We sought the thickness of a film with (010) faces at which the electron affinity of SrS3 (Aea2) reaches 2.530 eV, within 0.030 eV, using HISS calculations in the unnamed code. All calculations were performed on structures relaxed beforehand with HSE06. Within this study, runs can be made at 4, 8.1, 12.1 and 16.1 Å and at no other setting.

Our initial setting of 8.1 Å gives 2.966 eV. The value exceeds the target, and with a single run the direction is unknown. At 16.1 Å, a second calculation gives 3.209 eV.

That step moved away from the target. Reversing direction to 4 Å yields 2.518 eV. The result agrees with the target of 2.530 eV within the tolerance, so the search stopped here.